The task was to find which of 10 crystals that contain tin has a formation energy of −1.897 eV/atom, within 0.060 eV/atom. The formation energy was calculated for one candidate at a time with PBEsol in VASP 6.6.1. The candidates and their known mean atomic mass were as follows.

```
candidate              mean atomic mass (u)
TiSnCl6 (Fm-3m)                        47.4
Cu3Pd3Sn2 (R3m)                        93.4
SiGeSn6O16 (Immm)                      44.5
KLaSn2Se6 (P4/mmm)                     88.9
Pd3Sn7 (Im-3m)                        115.0
ReSnO5 (Amm2)                          55.0
Mg5SnO6 (Cm)                           28.0
LaNi2Sn2 (I4/mmm)                      98.7
TaSn2BiO6 (P4/mmm)                     72.3
TiNiSn (half-Heusler)                  75.1
```

Previous results for crystals that contain tin had shown that a higher mean atomic mass was mostly accompanied by a higher formation energy, and the next pick was based on this.

The first candidate was KLaSn2Se6, with a formation energy of −0.782 eV/atom. Too high. The next candidate, SiGeSn6O16, had a lower mean atomic mass (44.5 u) and gave −1.857 eV/atom. The result met the target of −1.897 eV/atom within the tolerance, so this was the crystal being sought.